Which of 10 crystals of space group Pmn2_1 has a shear modulus of 181.0 GPa, within 4.0 GPa? To answer this, we calculated the shear modulus of the candidates one at a time, with PET-OMat-S in UPET.

For each of the candidates, the mean nearest-neighbour distance is available from previous calculations, as shown below.

```json
[
  {"candidate": "GaIn2Sb2As", "mean nearest-neighbour distance (Å)": 2.6566},
  {"candidate": "TaNbAsP", "mean nearest-neighbour distance (Å)": 2.5619},
  {"candidate": "NbTeO", "mean nearest-neighbour distance (Å)": 2.3253},
  {"candidate": "W3MoN4", "mean nearest-neighbour distance (Å)": 2.1899},
  {"candidate": "MnCrSi2", "mean nearest-neighbour distance (Å)": 2.3235},
  {"candidate": "ZrTiN", "mean nearest-neighbour distance (Å)": 2.1592},
  {"candidate": "Ga2AsP", "mean nearest-neighbour distance (Å)": 2.4095},
  {"candidate": "Ti2Ni2SiSn", "mean nearest-neighbour distance (Å)": 2.4300},
  {"candidate": "VNiSiGe", "mean nearest-neighbour distance (Å)": 2.4402},
  {"candidate": "VMo2N3", "mean nearest-neighbour distance (Å)": 2.1217}
]
```

The selection was guided by the trend seen earlier for crystals of space group Pmn2_1, in which a larger mean nearest-neighbour distance mostly comes with a lower shear modulus.

We began with NbTeO and obtained a shear modulus of 33.4 GPa. The result was too low. We therefore chose a candidate with a smaller mean nearest-neighbour distance, ZrTiN with 2.1592 Å, and obtained 106.5 GPa. That was lower than wanted, so the search continued with VMo2N3, which has a smaller mean nearest-neighbour distance at 2.1217 Å. Its result was 182.1 GPa. That matches the target of 181.0 GPa, and the search was complete.